This part records a search among 13 crystals that contain beryllium for a volume per atom of 18.21 Å³, within 0.60 Å³. Each candidate was calculated on its own with PBE in VASP.

I already had the mean atomic mass of each candidate. The list follows.

```
candidate,mean atomic mass (u)
Be2SeO2 (P-6m2),25.80
BeSn2 (P-3m1),82.14
BeCd3O4 (P-43m),51.28
BeGeSb2 (P-4m2),81.29
Be3Te2Se (Cmmm),60.20
Be3Cl (Pm-3n),15.62
YbBe5 (F-43m),36.35
Be2Ag2BAs (P4/mmm),53.25
Be2Si (antifluorite),15.37
BaBe (Fmmm),73.17
ZnBe2Se3 (I-4m2),53.39
LiBe3 (P6_3/mmc),8.49
BeSe2 (P3m1),55.65
```

Earlier results show that, among crystals that contain beryllium, a higher mean atomic mass mostly goes with a larger volume per atom. This guided which candidate I tried next. I started with BeGeSb2, whose volume per atom came out as 26.45 Å³. Since the result was too high, the next candidate needed a lower mean atomic mass. I chose Be3Te2Se, with 60.20 u, and got 18.49 Å³. The value is close enough to 18.21 Å³, so this crystal is the one I wanted, found after two runs.